## Finding the share of Ge replaced by C that gives Ge (diamond) a target mean nearest-neighbour distance

For Ge (diamond), find the share of Ge replaced by C that gives a mean nearest-neighbour distance of 2.437 Å, to within 0.050 Å. You compute each setting with PET-OMAD-S in UPET. For this task, you pick your runs from 0, 37.5, 50, 87.5 and 100 % and from nothing else.

A first calculation at 87.5 % gives 1.643 Å.
Too low, and with only one point you cannot tell the direction. The next run, at 37.5 %, gives 2.080 Å.
The result approaches the target without reaching it, so 0 % comes next and gives 2.456 Å.
With this result the search is complete.